The aim is to find, among 12 crystals of three elements, a crystal whose volume per atom is 15.67 Å³ to within 0.60 Å³. Candidates are calculated one after another using PBE in the unnamed plane-wave code. For all candidates, the mean atomic mass is available in advance, as follows.

```
candidate           mean atomic mass (u)
Na2Sr2Te3 (P6/mmm)                  86.3
Sr2NbH4 (I4/mmm)                    38.9
InSbO2 (P6/mmm)                     67.1
Ga4Bi3N (P-43m)                    115.0
CrAl3N4 (P-43m)                     23.6
CrAu3P (Pm-3m)                     134.8
ZrHfAu (I4mm)                      155.6
Na2ReP2 (I4/mmm)                    58.8
Zn3SnO3 (P-6m2)                     51.8
Cr2AlC (P-3m1)                      35.7
Ag3BiAs (P4/nmm)                   121.5
Zr2BeS4 (Pm)                        45.7
```

For crystals of three elements, previous results indicate that the volume per atom is mostly larger where the mean atomic mass is higher. The choice of candidates is guided accordingly.

The search starts with Ag3BiAs, and the result is 26.82 Å³. The last value being too high, Na2ReP2 follows, with a lower mean atomic mass of 58.8 u. It returns 15.58 Å³. Since the value is sufficiently close to the target of 15.67 Å³, this is the crystal that was being looked for. The search required two runs.